Which strain along [001] under uniaxial stress gives C (diamond) the wanted mean nearest-neighbour distance

Goal: a mean nearest-neighbour distance of 1.5439 Å for C (diamond), within 0.0006 Å, by choice of strain along [001] under uniaxial stress. The runs are done with PBEsol in VASP. Only the settings -1, 0, +1 and +2 % are available for runs.

The search begins at 0 %, with a result of 1.5401 Å.

So far the result is too low. We know that stretching a crystal usually moves its atoms apart. This points to +1 % as the next setting, which gives 1.5441 Å. The result lies within the tolerance, and the target of 1.5439 Å is met after two runs.